The pressure giving a volume per atom of 11.41 Å³ ± 0.04 Å³ for ScInN2 (R-3m) is sought. Runs are made with MACE-MPA-0 in MACE 0.3.16. No settings other than 0, 4, 8 and 12 GPa can be run.

Starting at 0 GPa, a value of 12.17 Å³ is found. The value so far is too high. Since pressure lowers the volume per atom, the next setting was taken on the side this indicates: 8 GPa, which gave 11.65 Å³. By a straight line through the two latest results, the target lies at about 11.7 GPa. The run at 12 GPa, nearest to it, gives 11.44 Å³. This is within the tolerance, and the search ends.

All runs described above are listed below in the order in which they were carried out.

| pressure (GPa) | volume per atom (Å³) |
|---|---|
| 0 | 12.17 |
| 8 | 11.65 |
| 12 | 11.44 |